We are looking for a maximum gap near the Fermi level of 1.60 eV, within 0.08 eV, among 12 point defects in crystals that contain cadmium. The maximum gap near the Fermi level is calculated for one crystal at a time, with PBEsol in VASP. Earlier calculations give the distance to the site's neighbours for each candidate, as listed here.

```
candidate,crystal structure,defect,mean distance to neighbours (Å)
CdI2,–,"8.33% Al, sheet",2.8297
Na2CdSiO4,C222_1,"Ga-doped, cell of 32 atoms",1.8460
Al4CdO7,C2/c,6.25% Hg,2.1756
SrCdPI,Pmm2,"In-doped, cell of 32 atoms",2.5425
CdHgSeS,R3m,"Bi-doped, −3% biaxial strain in the (0001) plane, cell of 28 atoms",2.7236
Zn2CdHgTe2Se2,Pm,25% Sb,2.9459
ZnCd2Te3,I-4m2,"Mn-doped, cell of 30 atoms",2.6942
Zn3CdSeS3,R3m,8.33% Au,2.4752
CaCdC2O6,R-3,"B-doped, cell of 40 atoms",1.3699
ZrCdO3,R3c,"Nb-doped, cell of 30 atoms",2.0125
ZnCdTe2,P3m1,"Se-doped, cell of 36 atoms",2.5975
MgZn2CdS4,R3m,"Al-doped, cell of 32 atoms",2.3187
```

Among point defects in crystals that contain cadmium, a larger distance to the site's neighbours has mostly gone with a smaller maximum gap near the Fermi level in earlier results, which tells us where to look. The first candidate is Ga-doped Na2CdSiO4. Its maximum gap near the Fermi level comes out as 2.29 eV. That's above the target. Next is Al4CdO7 with 6.25% Hg, whose distance to the site's neighbours is larger at 2.1756 Å, and it gives 2.33 eV. Contrary to what we expected, Al4CdO7 with 6.25% Hg is further from the target. Clearly, more than the distance to the site's neighbours matters. Since the result exceeds the target, the next candidate has a larger distance to the site's neighbours. This is Zn3CdSeS3 with 8.33% Au (2.4752 Å), which gives 1.03 eV. The last two results define a straight line that meets the target at a distance to the site's neighbours of around 2.3438 Å. The nearest remaining crystal is Al-doped MgZn2CdS4 (2.3187 Å), which gives 1.58 eV. That matches the target of 1.60 eV, so the search ends with this crystal.